Among 15 crystals of three elements, we look for a density of 5.197 g/cm³ within 0.200 g/cm³, running MACE-MPA-0+D3(BJ) calculations in MACE 0.3.16 for one candidate at a time.

The following table gives the known mean atomic mass for each candidate.

| candidate | mean atomic mass (u) |
|---|---|
| SiPbO3 (Cmcm) | 56.66 |
| Al3InO6 (Pc) | 29.18 |
| LiAlSi (half-Heusler) | 20.67 |
| NaNO2 (Imm2) | 17.25 |
| MgWO4 (P2/c) | 45.36 |
| Zr3HfO8 (Amm2) | 48.35 |
| CsZnCl3 (cubic perovskite) | 60.93 |
| Al2SnO5 (Pnma) | 31.58 |
| SiSn3O8 (Cmmm) | 42.68 |
| GePbAs2 (Cm) | 107.42 |
| BaCuF4 (Cmc2_1) | 46.14 |
| AlInP2 (R3m) | 50.94 |
| Cd4Te3Se (Pm) | 113.93 |
| SrHfO3 (R-3c) | 62.82 |
| Ce2SnO6 (P-3m1) | 54.99 |

Earlier results for crystals of three elements show that those with a higher mean atomic mass mostly have a higher density, and this guides the choice. The first candidate is Ce2SnO6, and its density comes out at 7.226 g/cm³. To bring the value down, we take Al3InO6, a crystal with a lower mean atomic mass of 29.18 u. The result is 5.240 g/cm³. The result identifies this crystal as the one sought, which completes the search.